## Screening of crystals of space group R-3m that contain nitrogen for a specified density of states near the Fermi level

We require a crystal, from 9 crystals of space group R-3m that contain nitrogen, whose density of states near the Fermi level is 0.17 states/eV per atom (tolerance 0.01 states/eV per atom). Each candidate is calculated in turn with Quantum ESPRESSO 7.5 at the LDA level.

Values of volume per atom from earlier calculations are available for all candidates and are given here.

| candidate | volume per atom (Å³) |
|---|---|
| Nb2CN | 10.59 |
| Zr4HfCN4 | 11.69 |
| ZrVN2 | 9.89 |
| Ti3V2CN4 | 8.82 |
| Al2PN | 11.56 |
| Y5P2N3 | 16.65 |
| Mo2N | 11.55 |
| AlSbN2 | 11.38 |
| Al5P2N3 | 10.75 |

In crystals of space group R-3m that contain nitrogen, earlier calculations show the density of states near the Fermi level tending to be lower when the volume per atom is larger. Candidates are chosen with this in mind. The first candidate is Nb2CN, with a density of states near the Fermi level of 0.43 states/eV per atom. Being too high, this points towards a larger volume per atom. The candidate Y5P2N3, with a volume per atom of 16.65 Å³, gives 0.17 states/eV per atom. That identifies the crystal sought. The search is complete after two runs.